### Locating a crystal with a specified minimum direct gap among crystals of two elements

Of 12 crystals of two elements, the aim was to identify one with a minimum direct gap of 8.9 eV, to within 0.2 eV. The minimum direct gap was obtained with PBE+D3 in GPAW 26.7.0, candidate by candidate. Earlier calculations had provided the mean nearest-neighbour distance for every candidate. These values are given in the following table.

```
candidate     structure  mean nearest-neighbour distance (Å)
InTe                R3m                                2.819
MgI2               R-3m                                2.932
BN          zinc blende                                1.565
ZnTe             P6_422                                2.675
Li2S       antifluorite                                2.437
SnS2          CdI2 type                                2.587
Cu2S               R-3m                                2.214
SnO2           I4_1/amd                                2.071
GeO2           I4_1/amd                                1.889
AlP            wurtzite                                2.372
SiO2               C2/c                                1.630
Li2O       antifluorite                                1.991
```

Among crystals of two elements, earlier results had shown that a larger mean nearest-neighbour distance was mostly accompanied by a smaller minimum direct gap. I used this to choose the next candidate.

The first candidate was GeO2, whose minimum direct gap came out as 2.6 eV. The value fell short of the target, and BN, whose mean nearest-neighbour distance of 1.565 Å was smaller, was calculated next. It gave 8.8 eV. The search therefore ended with this crystal, which came within the tolerance of the target.